We search 8 crystals with the rock-salt structure for one with an elastic constant C44 of 24 GPa, give or take 2 GPa, running MACE-MPA-0 in MACE for one candidate at a time. Earlier calculations give the mean nearest-neighbour distance for each candidate, listed in the table below.

| candidate | mean nearest-neighbour distance (Å) |
|---|---|
| ScBi | 3.0109 |
| CaO | 2.4162 |
| NdS | 2.8768 |
| CdSe | 2.8711 |
| ZnS | 2.5463 |
| BaO | 2.7954 |
| GeS | 2.7282 |
| TiN | 2.1199 |

Earlier results for crystals with the rock-salt structure show that those with a larger mean nearest-neighbour distance mostly have a lower elastic constant C44. This guides the choice of candidates.

1. We begin the search at CaO, which yields 78 GPa.
2. That is too high, so we move to a crystal with a larger mean nearest-neighbour distance: BaO, at 2.7954 Å. It gives 32 GPa.
3. We fit a straight line to the last two results and find a mean nearest-neighbour distance of about 2.8613 Å. Among the rest, CdSe (2.8711 Å) is nearest. It gives 24 GPa.

That settles it. This crystal is the one sought, found after three runs.